## Tuning the pressure of Al (Pm-3m) by volume per atom

For Al (Pm-3m), which volume per atom gives a pressure of 9 GPa, within 1 GPa? Each run is an RPBE calculation in VASP. Only the following settings are available: 18.088, 18.911, 19.733, 20.556, 21.378, 22.2 and 23.022 Å³.

The search begins at 18.911 Å³, with a result of 5 GPa. Because a smaller volume means a higher pressure and the current value is too low, the next setting to try is 18.088 Å³. This yields 9 GPa. That meets the tolerance, and the search stops after two runs.